Calculations at the PBE+D3 level with SIESTA were used to find the strain along [1-100] under uniaxial stress for which the density of Ga2SeS (P6_3mc) equals 4.343 g/cm³ to within 0.004 g/cm³. Runs can be performed only at the settings -2, -1, 0, +1 and +2 %, and no intermediate values are accessible.

At +2 %, a value of 4.310 g/cm³ was obtained.

The value obtained so far was too low. Since stretching a crystal usually lowers its density, the search moved to +1 %, which gave 4.335 g/cm³.

Since the previous change was insufficient though correct in direction, the next run was made further on, at 0 %, yielding 4.356 g/cm³.

No setting was found that meets the tolerance. The results for 0 % and +1 %, two neighbouring settings, lie on either side of 4.343 g/cm³. With 4.335 g/cm³, +1 % comes closest. Interpolating linearly between the two results gives an estimate of about +0.6 %.